# Searching crystals of three elements for a chosen minimum direct gap

We look for a crystal among 8 crystals of three elements with a minimum direct gap of 0.9 eV. A deviation of up to 0.1 eV is accepted. Each candidate is calculated separately with PySCF at the PBE level. All calculations start from structures relaxed with rev-vdW-DF2. The mean atomic mass is already known for every candidate. It is listed below.

\begin{tabular}{lrr}
\hline
candidate & structure & mean atomic mass (u) \\
\hline
Sc2Ge2Te5 & P-3m1 & 97.02 \\
WMoTe4 & P-3m1 & 131.70 \\
GeSnSe2 & Pmc2\_1 & 87.32 \\
GeBi2Te4 & R3m & 143.00 \\
WMoSe4 & P-3m1 & 99.28 \\
ZnSnO2 & P4mm & 54.02 \\
WMoS4 & P-6m2 & 68.01 \\
WMoS4 & P-3m1 & 68.01 \\
\hline
\end{tabular}

The choice is guided by earlier results for crystals of three elements. They show that a higher mean atomic mass mostly comes with a smaller minimum direct gap.

The search begins with GeBi2Te4, which gives 0.4 eV. The value falls short. WMoSe4 has a lower mean atomic mass, namely 99.28 u. We calculate it and get 1.3 eV. Since the value is too high, we look for a higher mean atomic mass. WMoTe4 has 131.70 u. It gives 0.9 eV. The result is close enough to the target. So this crystal is the one we wanted.